Among 13 phosphorus-doped crystals, a crystal with a change in volume per atom of -1.075 %, within 0.200 %, was sought by calculating the change in volume per atom of one candidate after another with PET-OMAD-S in UPET 0.3.1. Earlier calculations give the distance to the site's neighbours for each candidate, as shown below.

| candidate | crystal structure | defect | mean distance to neighbours (Å) |
|---|---|---|---|
| CaMgAsBr | Pmm2 | P-doped, cell of 32 atoms | 2.58 |
| Si3Ge2Sn2C3 | P3m1 | P-doped, cell of 30 atoms | 2.24 |
| Cd4TeSe2S | Pm | P-doped, cell of 32 atoms | 2.47 |
| ZrB2 | P6/mmm | P-doped, cell of 24 atoms | 1.95 |
| Cu2HgGeS4 | Pmn2_1 | P-doped, cell of 32 atoms | 2.28 |
| Mg2Ag2CO | R3m | P-doped, −0.8% biaxial strain in the (0001) plane, cell of 24 atoms | 2.46 |
| MoCS | Cmc2_1 | P-doped, cell of 36 atoms | 1.75 |
| CdPt5As | P4/mmm | P-doped, cell of 28 atoms | 2.44 |
| Si5Ge | C2/m | P-doped, cell of 36 atoms | 2.35 |
| RhTe2 | Pa-3 | P-doped, cell of 24 atoms | 2.51 |
| Si5C | P3m1 | P-doped, cell of 24 atoms | 2.40 |
| Au5Sb | R32 | P-doped, cell of 24 atoms | 2.92 |
| Ge2TeS | Cm | P-doped, −2% biaxial strain in the (100) plane, cell of 36 atoms | 2.50 |

Earlier results for phosphorus-doped crystals show that those with a larger distance to the site's neighbours mostly have a smaller change in volume per atom, and this trend guided the choice.

For P-doped Cu2HgGeS4, the first crystal calculated, the change in volume per atom is 0.144 %. Since the value exceeds the target, the next candidate is P-doped CdPt5As, whose distance to the site's neighbours is larger at 2.44 Å. Its result is -1.054 %. Its result meets the target of -1.075 % within the tolerance, which identifies it as the crystal sought.